### Search among films that contain iron for a chosen surface energy

The target is a surface energy of 2.315 J/m², with a tolerance of 0.040 J/m². The candidates are 9 films that contain iron. The surface energy comes from PBEsol calculations in GPAW 26.7.0, one crystal at a time. Below is the mean nearest-neighbour distance for every candidate. These values were calculated earlier.

| candidate | crystal structure | film | mean nearest-neighbour distance (Å) |
|---|---|---|---|
| FeRh(110) | CsCl type | 10.5 Å | 2.54 |
| CsFe2As2(101) | I4/mmm | 3.6 Å | 2.56 |
| Mn2FeNi(110) | P4mm | 3.5 Å | 2.41 |
| Fe3Ge(111) | Cu3Au type | 4.2 Å | 2.45 |
| GaFe3(111) | Cu3Au type | 8.3 Å | 2.49 |
| Fe3Sn(110) | Fm-3m | 6.3 Å | 2.53 |
| MnFeNiPd(110) | Pmm2 | 8.5 Å | 2.45 |
| CaMnFeAs2(100) | I-4m2 | 5.7 Å | 2.47 |
| Fe2CoRh(110) | P4/mmm | 4.1 Å | 2.38 |

Among films that contain iron, those with a larger mean nearest-neighbour distance mostly have a lower surface energy. The search uses this as a guide.

The first candidate is CaMnFeAs2(100). Its surface energy comes out at 1.418 J/m². Below the target. The search turns to Fe2CoRh(110), whose mean nearest-neighbour distance is 2.38 Å, a smaller value. Its result is 2.342 J/m². The search ends with this crystal, after two runs. Its result is within the tolerance.